## Finding a crystal with a set transverse speed of sound among crystals that contain titanium

Which of 12 crystals that contain titanium has a transverse speed of sound of 2.38 km/s, within 0.09 km/s? Candidates are calculated one at a time, using PET-OMat-S in UPET 0.3.1. The mean nearest-neighbour distance of every candidate is known from earlier calculations. It is listed below.

| candidate | mean nearest-neighbour distance (Å) |
|---|---|
| Mg4TiSiO8 (P3m1) | 1.836 |
| HfTi2CN2 (I4/mmm) | 2.123 |
| Ti2NiW (P4/mmm) | 2.677 |
| ZrTiTa2Si4 (Pmmm) | 2.611 |
| Ti3V2C2N3 (R3m) | 2.094 |
| HfTi2V2Si3 (Pmmm) | 2.593 |
| TiNiWMoGe8 (Pm) | 2.581 |
| TiCu (CsCl type) | 2.664 |
| TiTaCo9W (P3m1) | 2.525 |
| TiCo2Mo (Heusler) | 2.596 |
| TiTaSi4 (P2/c) | 2.549 |
| TiWC (Pna2_1) | 2.105 |

Earlier results for crystals that contain titanium show a trend. Those with a larger mean nearest-neighbour distance mostly have a lower transverse speed of sound. This guides the choice.

1. First up: Ti3V2C2N3, with a calculated transverse speed of sound of 5.31 km/s.
2. The result is too high. Next is Ti2NiW, with a larger mean nearest-neighbour distance (2.677 Å). It gives 2.35 km/s.

The result for Ti2NiW is 2.35 km/s, which meets the target. The search is done.